**Selecting a crystal from crystals of space group P-42m by its band gap**

The question in this part is which of 11 crystals of space group P-42m has a band gap of 0.698 eV, within 0.070 eV, where the band gap is calculated for one candidate at a time with LDA in CP2K.

Earlier calculations provide the formation energy of all the candidates, and these values are collected in the following table.

| candidate | formation energy (eV/atom) |
|---|---|
| Ga4SbAsP2 | −0.2825 |
| Ga2InSbN4 | −0.1043 |
| Mg4Te2SeS | −1.0257 |
| AlGaIn2P4 | −0.3576 |
| Al2GaInN4 | −1.0827 |
| AlGa2InP4 | −0.4106 |
| Zn4Te2SeS | −0.5726 |
| Al2GaAsN4 | −0.7354 |
| Zn5CdP4 | 0.0799 |
| Al4SbAsP2 | −0.4433 |
| In4AsPN2 | −0.0278 |

The choice of candidates was guided by earlier results for crystals of space group P-42m, which show that those with a higher formation energy mostly have a smaller band gap.

1. The first calculation was done for Al2GaInN4, and the result is 2.092 eV.
2. This is too high, so the next candidate should have a higher formation energy: AlGaIn2P4, with a formation energy of −0.3576 eV/atom, which gives 1.144 eV.
3. A linear estimate from the last two results places the target near a formation energy of −0.0165 eV/atom. Among the candidates left, In4AsPN2 is closest at −0.0278 eV/atom, and its result is 0.000 eV.
4. Drawing a straight line through the last two results, the target would be reached at a formation energy of about −0.2290 eV/atom, so the nearest remaining candidate, Ga4SbAsP2 (−0.2825 eV/atom), was calculated next and gives 0.248 eV.

This brings the search to an end without a result. The computed values and the rule behind the search point to a formation energy from −0.3576 eV/atom to −0.2825 eV/atom for the crystal we want, and the list of untried candidates contains nothing in that window. The closest we came was AlGaIn2P4, at 1.144 eV.